We look for a crystal with a substitution energy of 1.646 eV, allowing 0.100 eV, among 10 point defects in crystals that contain carbon. One candidate at a time is calculated with PBEsol in Quantum ESPRESSO. Previous calculations provide the change in volume per atom of each candidate. They are listed in the table below.

```
candidate  crystal structure                      defect  change in volume (%)
HfTi3C3N                 R3m   W-doped, cell of 32 atoms                 -0.06
Ta2NbC3               I4/mmm   P-doped, cell of 30 atoms                  2.91
HfNbC2                  R-3m  Ti-doped, cell of 28 atoms                 -0.53
AlGaCO                  P3m1  Zn-doped, cell of 36 atoms                 -0.02
Li2Fe2CS                P4mm   N-doped, cell of 24 atoms                 -0.79
Ti2Si3C5                  Cm   B-doped, cell of 30 atoms                  1.19
HfNbCN                  P3m1   H-doped, cell of 36 atoms                 -0.05
Nb4C3                   R-3m   N-doped, cell of 28 atoms                 -0.18
TiC                rock salt  Mo-doped, cell of 32 atoms                 -0.05
Si7C                   P-43m   P-doped, cell of 32 atoms                 -0.48
```

Within point defects in crystals that contain carbon, the substitution energy has mostly been higher where the change in volume per atom is larger, according to earlier results. This rule, limited to point defects in crystals that contain carbon, steers the choice of candidates.

The first calculation, for N-doped Nb4C3, gives a substitution energy of -1.427 eV.

The value is too low. A larger change in volume per atom should help, so P-doped Ta2NbC3 (2.91 %) is next. Its result is 1.618 eV.

With this result the search is complete, and this is the crystal that was looked for.